# ScPdSb (half-Heusler): lattice parameter a as controlled by pressure

Using PET-OMAD-S in UPET, the pressure was adjusted from run to run to bring the lattice parameter a of ScPdSb (half-Heusler) to 6.26 Å, within 0.01 Å. The available settings are limited to 0, 1.5, 3 and 6 GPa.

Run 1 is at 0 GPa and gives 6.29 Å.

The value so far is too high. Since pressure usually shortens the lattice parameters, the next run used 3 GPa, which gave 6.23 Å.

The last two runs, joined by a straight line, point to about 1.5 GPa. Taking the nearest available setting, 1.5 GPa, gives 6.26 Å.

The value is accepted, being within the tolerance, and the search ends.